Calculations with PBEsol in Quantum ESPRESSO 7.5 are used to determine the pressure at which the mean nearest-neighbour distance of CsPbHCO3 (P-6m2) equals 1.8139 Å, within 0.0020 Å. Runs can be performed at 0, 1.5, 3 and 4.5 GPa, and at no other setting.

A first calculation at 0 GPa gives 1.8593 Å. It is known that pressure usually brings the atoms closer together. As the value was too high, the search moved to 1.5 GPa, and the result was 1.8419 Å.

A straight line through the last two runs reaches the target at about 3.9 GPa. The nearest available setting is 4.5 GPa, which gives 1.8148 Å. The deviation from the target is within the tolerance. The search therefore ends.